Among 12 tin-doped crystals, we look for one whose substitution energy comes to 4.29 eV, allowing 0.10 eV either way. We calculate the substitution energy with SevenNet-l3i5 in SevenNet 0.13.0, one crystal at a time.

Here are the candidates together with their distances to the site's neighbours, taken from earlier calculations.

```
candidate,crystal structure,defect,mean distance to neighbours (Å)
BaCd2P2,P-3m1,"Sn-doped, cell of 30 atoms",2.90
Al13Os4,C2/m,"Sn-doped, cell of 34 atoms",2.85
ZrTi2H3,Ama2,"Sn-doped, cell of 24 atoms",2.97
LuAl2GaO6,R3,"Sn-doped, cell of 40 atoms",2.16
GaHO2,Pmn2_1,"Sn-doped, cell of 32 atoms",2.20
Ga3Sb2As,P3m1,"Sn-doped, cell of 24 atoms",2.82
Sr2Ti2Sb2OF2,I4/mmm,"Sn-doped, cell of 36 atoms",2.92
Rb2Sc2Bi2S,I4/mmm,"Sn-doped, cell of 35 atoms",3.07
AlIn5As6,Cm,"Sn-doped, cell of 24 atoms",2.69
AlF3,Cmcm,"Sn-doped, cell of 24 atoms",2.13
AlRu,R-3m,"Sn-doped, −1.5% biaxial strain in the (111) plane, cell of 32 atoms",2.67
CdTe,zinc blende,"Sn-doped, cell of 32 atoms",3.08
```

Among tin-doped crystals, a larger distance to the site's neighbours mostly goes together with a lower substitution energy, as earlier results show. This gives us a useful hint for choosing the next candidate. The first candidate is Sn-doped Ga3Sb2As. Its substitution energy comes out as 0.60 eV. Since the value is too low, a crystal with a smaller distance to the site's neighbours is chosen next. This is Sn-doped AlF3, with 2.13 Å, and it gives 6.00 eV. To bring the value down, a crystal with a larger distance to the site's neighbours is needed. Sn-doped AlRu, with a distance to the site's neighbours of 2.67 Å, gives 1.55 eV. Too low, so next comes Sn-doped LuAl2GaO6 with a smaller distance to the site's neighbours of 2.16 Å, giving 2.32 eV. The search has now run its course without finding the crystal it was looking for. Based on the results and the rule we followed, the distance to the site's neighbours of that crystal should lie between 2.13 Å and 2.16 Å. The remaining candidates all lie outside this range. For reference, the closest result was that of Sn-doped AlF3, at 6.00 eV.